### Screening of crystals of three elements for minimum direct gap

This memo describes a search among 9 crystals of three elements for one with a minimum direct gap of 1.731 eV, within 0.080 eV. Candidates are calculated one by one with r2SCAN+rVV10 in the unnamed plane-wave code.

Values of the volume per atom from earlier calculations are available for all candidates and are tabulated below.

```
candidate        volume per atom (Å³)
ZnCd2S3 (Imm2)                 22.967
WPbSe4 (I4_1/a)                28.636
InB2N3 (Fmm2)                  10.816
FeAsS (P2_1/c)                 14.093
CaZnO2 (P-4m2)                 12.674
HfZnN2 (P3m1)                  11.956
Zr2SeS3 (P3m1)                 23.523
HfSn3O8 (C2/m)                 12.143
MgMn2O8 (P-3m1)                13.017
```

For crystals of three elements, earlier results indicate that the minimum direct gap is mostly smaller where the volume per atom is larger. This trend is used to select the next candidate.

1. The first candidate is InB2N3, whose minimum direct gap comes out as 3.476 eV.
2. Since the result exceeds the target, the next candidate should have a larger volume per atom. This is Zr2SeS3 (23.523 Å³), which gives 1.368 eV.
3. From a straight line through the previous two results, the target should lie at a volume per atom of about 21.335 Å³. The nearest remaining crystal, ZnCd2S3 at 22.967 Å³, gives 1.749 eV.

The crystal sought has thus been found after three runs.